Which of 10 crystals that contain aluminium has a maximum zone-centre phonon frequency without LO shift of 211.4 cm⁻¹, within 5.0 cm⁻¹? The maximum zone-centre phonon frequency without LO shift is calculated for one candidate at a time, with PET-OMat-S in UPET. Values of the mean nearest-neighbour distance from earlier calculations are given below for all candidates.

```
candidate,mean nearest-neighbour distance (Å)
TiAl2CoNi2 (Amm2),2.44
AlCo2Mo (Cmmm),2.56
Al4CuRu (P4/mmm),2.52
Al2GaP3 (Imm2),2.38
AlBSb2 (P3m1),2.41
Zn5AlAgSn (R3m),2.66
AlGa2In3P6 (P3m1),2.44
MgAl2Se4 (I-42m),2.46
AlGa5SbAs5 (Pm),2.50
Ti2AlW (P4/mmm),2.75
```

Among crystals that contain aluminium, a larger mean nearest-neighbour distance has mostly been found together with a lower maximum zone-centre phonon frequency without LO shift in earlier results, and the selection was guided accordingly.

MgAl2Se4 is calculated first. A maximum zone-centre phonon frequency without LO shift of 403.9 cm⁻¹ is obtained.

With the result too high, Zn5AlAgSn is taken next, as its mean nearest-neighbour distance of 2.66 Å is larger. It gives 209.4 cm⁻¹.

The target 211.4 cm⁻¹ is thereby met, so this crystal was taken as the one looked for.